### Lu (hcp): setting volume per atom by pressure

Lu (hcp): the pressure that gives a volume per atom of 28.655 Å³ within 0.060 Å³ is sought. Each run uses PBE in GPAW. The grid of settings is fixed at 0, 0.5, 1 and 1.5 GPa, so every run has to use one of these.

At 0 GPa the result is 29.119 Å³. As pressure lowers the volume per atom, a value that is too high calls for a step toward 0.5 GPa. That run gives 28.812 Å³. Moving further in the same direction, to 1 GPa: 28.521 Å³. The search ends without a match. The target of 28.655 Å³ falls between the results for 0.5 GPa and 1 GPa, two neighbouring settings, and both miss the tolerance. 1 GPa comes closest, with 28.521 Å³. Linear interpolation puts the target near 0.77 GPa.